Which of 9 crystals of space group R3c reaches a formation energy of -2.37 eV/atom? A deviation of up to 0.08 eV/atom is accepted. The candidates are calculated one after the other, using PBE in the unnamed code.

The mean nearest-neighbour distance of each candidate is known from earlier calculations. The values are listed below.

| candidate | mean nearest-neighbour distance (Å) |
|---|---|
| GaInS3 | 2.437 |
| NaNbO3 | 2.002 |
| NaNbSe3 | 2.530 |
| GaInTe3 | 2.801 |
| CoRuO3 | 1.944 |
| NaNbS3 | 2.401 |
| AlGaO3 | 1.900 |
| YGaO3 | 2.021 |
| ScBiO3 | 2.113 |

Guide for the search: earlier results for crystals of space group R3c. In these, the formation energy is mostly higher where the mean nearest-neighbour distance is larger.

The search starts with GaInTe3. The calculated formation energy is -0.16 eV/atom. Too high. The next pick is ScBiO3, whose mean nearest-neighbour distance is smaller, at 2.113 Å. It gives -2.34 eV/atom. This crystal is the one sought. The search ends after two runs.